Selecting, from crystals of space group I-42d, a crystal of given volume per atom

This section searches 9 crystals of space group I-42d for one whose volume per atom equals 10.152 Å³, allowing a deviation of 0.700 Å³. Each candidate is calculated separately in Quantum ESPRESSO with LDA. The mean atomic mass of each candidate is already known and is listed in the following table.

```
candidate  mean atomic mass (u)
MgSiN2                       20
Mg2TeSe                      64
AgInTe2                     119
GaAlN2                       31
SiS2                         31
MgGeP2                       40
InAlN2                       42
AlAgS2                       50
GeS2                         46
```

Earlier results for crystals of space group I-42d show that those with a higher mean atomic mass mostly also have a larger volume per atom. This tendency guides the choice of candidates here.

Starting with GeS2, the calculated volume per atom is 21.999 Å³. Since the result exceeds the target, the next candidate is chosen with a lower mean atomic mass. This is MgSiN2, with a mean atomic mass of 20 u, and its calculation yields 10.364 Å³. As this value is within the tolerance of the target, the search is concluded, and this crystal is the one sought.